**The pressure required for a chosen lattice parameter c in H4CSN2 (Pnma)**

At which pressure does the lattice parameter c of H4CSN2 (Pnma) come to 5.2713 Å, to within 0.0070 Å? We answer this question with r2SCAN+D4 calculations in the unnamed plane-wave code. Calculations are available only at the following settings: 0, 1.5, 3 and 4.5 GPa.

A first calculation at 0 GPa gives a value of 5.3811 Å. As the value found so far is too high and pressure usually shortens the lattice parameters, the search continues with 3 GPa. The result at this setting is 5.2699 Å. This lies within the tolerance of the target, and the search ends here after two runs. By interpolation between the runs, a value of precisely 5.2713 Å would be expected at about 2.96 GPa.